For ZrO2 (P4_2/nmc), the pressure is sought at which the lattice parameter a equals 3.575 Å, within 0.002 Å. Calculations with PET-OMAD-S, carried out in UPET, provide the answer. Calculations can be performed only at the following settings: 0, 1.5, 3 and 6 GPa.

The search begins at 3 GPa, where the value obtained is 3.568 Å. At this stage the result is too low. It is known that pressure usually shortens the lattice parameters, and the search therefore moves to 0 GPa, where the value is 3.583 Å. A straight line through the last two runs reaches the target at about 1.6 GPa. The nearest available setting is 1.5 GPa, which gives 3.575 Å. The deviation from the target is within the tolerance, and the search ends here.